The task: find among 10 films that contain sodium one whose ionisation energy is 4.69 eV, within 0.10 eV. I worked through the candidates one at a time with PBE in GPAW.

The table below lists the band gap for every candidate, taken from earlier calculations.

| candidate | crystal structure | film | band gap (eV) |
|---|---|---|---|
| Na2ZnGeO4(010) | C2/m | 4.5 Å | 0.9 |
| Na3AsS4(001) | P-42_1c | 7.2 Å | 2.2 |
| NaGe2N3(110) | Cmc2_1 | 10.1 Å | 1.9 |
| KNaTe(001) | Pnma | 18.7 Å | 1.8 |
| Na4H3F(110) | P4/mmm | 9.6 Å | 3.4 |
| CsNaF2(11-20) | R-3m | 9.5 Å | 4.4 |
| Na3I2Cl(11-20) | P-3m1 | 8.8 Å | 3.4 |
| Na2HgO2(100) | I4/mmm | 6.9 Å | 0.9 |
| CsNaAu2(110) | P4/mmm | 5.6 Å | 0.3 |
| NaAgO(110) | half-Heusler | 6.0 Å | 0.5 |

Earlier results for films that contain sodium show that those with a larger band gap mostly have a higher ionisation energy, and I used this to guide my choice.

1. I started with Na3AsS4(001), which gives 6.23 eV.
2. The value is too high, so the next candidate has a smaller band gap: NaAgO(110), at 0.5 eV, giving 3.96 eV.
3. The result is below the target, so I picked KNaTe(001), whose band gap is larger at 1.8 eV. It gives 3.57 eV.
4. The result for KNaTe(001) moved away from the target, against the rule of thumb, so the band gap is not all that counts. I carried on with the search. Falling short of the target, I turned to a crystal with a larger band gap, NaGe2N3(110) at 1.9 eV. It gives 4.67 eV.

This is the crystal I was looking for, and the search ends after four runs.